## Si3N4 (P6_3/m): adjusting biaxial strain in the (0001) plane to reach a given mean nearest-neighbour distance

For Si3N4 (P6_3/m) I look for the biaxial strain in the (0001) plane that brings the mean nearest-neighbour distance to 1.754 Å within 0.001 Å. The runs are SevenNet-l3i5 calculations done in SevenNet. For this question I am restricted to runs at 0, +1.2, +2.4 and +3.6 %.

At 0 % the result is 1.744 Å.

I next try +1.2 %, because the current value is too low and stretching a crystal usually moves its atoms apart. The run gives 1.754 Å.

This meets the target of 1.754 Å within the tolerance, so no further run is needed.